Calculations with PBEsol in VASP, one candidate at a time, are used to find which of 13 films that contain gallium has an electron affinity of 3.90 eV, within 0.03 eV.

The table below lists the band gap for each candidate, taken from earlier calculations.

```
candidate	crystal structure	film	band gap (eV)
AlGaCu2O4(10-10)	P-3m1	5.0 Å	1.0
GaAlAs2(010)	Pmc2_1	13.8 Å	1.2
AlGaInP3(110)	C222_1	10.6 Å	0.7
Ga3AlAs4(11-20)	R3m	6.0 Å	0.2
GaInSb2(100)	Pmn2_1	4.4 Å	1.3
Ga2AsN(11-20)	P3m1	9.0 Å	0.2
AlGaIn2Sb4(11-20)	P3m1	11.2 Å	0.9
Ga3As2N(11-20)	P3m1	7.5 Å	0.8
Al2GaN3(100)	Cmc2_1	9.4 Å	2.6
Ga2AsP(11-20)	R3m	9.8 Å	0.7
AlGaIn4N6(010)	Cm	15.3 Å	0.7
Al2GaP3(010)	Imm2	17.4 Å	1.0
GaInS2(100)	Pmn2_1	9.4 Å	1.3
```

For films that contain gallium, earlier results suggest that the electron affinity tends to be smaller when the band gap is larger. We let this guide the search.

For the first candidate, AlGaInP3(110), we obtain an electron affinity of 4.36 eV. The result is above the target. The next candidate should have a larger band gap, so we take GaInSb2(100) (1.3 eV) and obtain 3.78 eV. Drawing a straight line through the last two points, we expect the target near a band gap of 1.2 eV. The closest remaining candidate is GaAlAs2(010), at 1.2 eV, which yields 3.93 eV. This crystal meets the requirement, and we stop here after three runs.